Among 13 crystals that contain titanium, the search looks for one with a density of 4.754 g/cm³ (within 0.200 g/cm³). Each candidate is calculated separately with PBE in GPAW 26.7.0.

Each candidate's mean atomic mass was available from the start and is listed below.

| candidate | structure | mean atomic mass (u) |
|---|---|---|
| TiFeBi2O6 | Amm2 | 61.8 |
| CaTiSeO2 | Amm2 | 39.8 |
| TiCu | R-3m | 55.7 |
| Mg2TiSiO6 | R3 | 22.1 |
| TiW | P4/mmm | 115.9 |
| TiAl4Cu | P4/nmm | 36.6 |
| Ti2MoSi6 | C222 | 40.0 |
| TiRu | CsCl type | 74.5 |
| TiTaSiGe | Pmmm | 82.4 |
| TiPtSiGe | Pmc2_1 | 85.9 |
| HfTiGe2 | Amm2 | 92.9 |
| TiTaCu2 | Pmm2 | 89.0 |
| TiN | WC type | 30.9 |

Among crystals that contain titanium, earlier results suggest that a higher mean atomic mass mostly goes with a higher density. The search uses this to choose the next candidate.

1. First, Mg2TiSiO6 is calculated. Its density is 3.740 g/cm³.
2. Too low, so the next choice is TiAl4Cu, whose mean atomic mass is higher (36.6 u). The result is 3.320 g/cm³.
3. The result for TiAl4Cu moved away from the target, against the rule of thumb. So the mean atomic mass is not all that counts, and the search continues. To bring the result up, the search picks a crystal with a higher mean atomic mass: TiCu (55.7 u). It gives 6.332 g/cm³.
4. By a linear estimate from the last two results, the target corresponds to a mean atomic mass near 45.7 u. The closest remaining candidate is Ti2MoSi6 (40.0 u), which yields 4.759 g/cm³.

This is the crystal that was looked for, found after four runs.